Among 13 crystals that contain silicon, one is sought whose density equals 8.008 g/cm³ within 0.200 g/cm³. The candidates are calculated one after the other with r2SCAN in the unnamed plane-wave code.

For each candidate, the already known mean atomic mass is listed below.

| candidate | mean atomic mass (u) |
|---|---|
| Ti2TaSi2 (P4/mbm) | 67 |
| ScInSi2O7 (C2) | 30 |
| La2ZnSiO6 (R-3) | 47 |
| Ti2TaWSi4 (Pmm2) | 72 |
| NiPt3SiGe3 (Pm) | 111 |
| Nb5WSi4 (P4/mmm) | 76 |
| In2Si2O7 (C2/m) | 36 |
| Ta3NiSi4 (Pm) | 89 |
| Al4Ga4SiGe3O20 (P1) | 30 |
| WSiO5 (I4mm) | 42 |
| Mg4Si3SnN8 (R3m) | 26 |
| HfTiSi2 (P4/mmm) | 71 |
| Si3Ge3SnC (Amm2) | 54 |

Among crystals that contain silicon, a higher mean atomic mass has in earlier results mostly gone with a higher density, and the search is guided accordingly.

1. The first crystal calculated is Mg4Si3SnN8, with a result of 3.705 g/cm³.
2. To raise the result, the search moves to a higher mean atomic mass: HfTiSi2, with 71 u, gives 6.548 g/cm³.
3. A straight line through the last two results puts the target at a mean atomic mass of about 94 u. Of the crystals left, Ta3NiSi4 comes nearest, with 89 u. It gives 10.189 g/cm³.
4. The last two results, joined by a straight line, point to a mean atomic mass of about 78 u. The nearest candidate left is Nb5WSi4 (76 u), which gives 7.986 g/cm³.

This lies within the tolerance, and the crystal is accordingly the one sought.